Using LDA in CP2K, I looked for the share of Te replaced by S that brings the volume per atom of Sb4Te3Se3 (P2/m) to 28.5 Å³, to within 0.2 Å³. I should say that runs are possible at 0, 33.3, 66.7 and 100 % and at nothing in between.

The first run was at 33.3 %, with a result of 27.0 Å³. That is too low, and from one run alone it isn't clear which way to go, so the second run was at 100 %. It gave 24.2 Å³. Since the last step took the result further from the target, the next run was at 0 %, in the opposite direction. It gave 28.5 Å³. This result is close enough to 28.5 Å³, so no further runs are needed. The search took three runs in total.